The question is which of 11 single layers has a work function of 5.000 eV, within 0.040 eV. I calculate the work function with r2SCAN+D3(BJ) in the unnamed plane-wave code, one candidate at a time.

The table below lists the mean nearest-neighbour distance of each candidate from earlier calculations.

\begin{tabular}{lr}
\hline
candidate & mean nearest-neighbour distance (Å) \\
\hline
Sn2Te3Se & 2.84 \\
Nb2W2MoS10 & 2.41 \\
Zr3TiTe8 & 2.85 \\
Zr2Te3Se & 2.82 \\
TaMo3Se8 & 2.53 \\
HfTaNb2S8 & 2.47 \\
VSnS4 & 2.43 \\
ZrHf2Nb2S10 & 2.51 \\
Nb2PdSe2S4 & 2.43 \\
TaWMoS6 & 2.41 \\
Hf3TiTe8 & 2.84 \\
\hline
\end{tabular}

Earlier results for single layers show that those with a larger mean nearest-neighbour distance mostly have a smaller work function. This relation guides the choice among the candidates.

I began with Nb2PdSe2S4. Its work function comes out as 5.444 eV.

The value lies above the target, which points to a larger mean nearest-neighbour distance. The next candidate is ZrHf2Nb2S10, with 2.51 Å, and it yields 5.808 eV.

The result for ZrHf2Nb2S10 moved away from the target, against the rule of thumb, so mean nearest-neighbour distance is not the only factor. I continue the search. Since the result is above the target, I picked a crystal with a larger mean nearest-neighbour distance: Zr3TiTe8, at 2.85 Å. It gives 5.001 eV.

That is within tolerance of the target, so this is the crystal the search was for.